The minimum direct gap of GaInSeS (R3m) is to be brought to 1.323 eV (tolerance 0.070 eV) by varying the number of layers. Each run uses PBE+D3(BJ) in VASP 6.6.1. Settings that can be run are limited to 1, 2, 3 and 4 layers.

The first calculation, at 3 layers, yields 0.879 eV. Result too low, direction unknown from one point. Run at 2 layers gives 1.314 eV. The target was 1.323 eV, and this result is within tolerance. Done.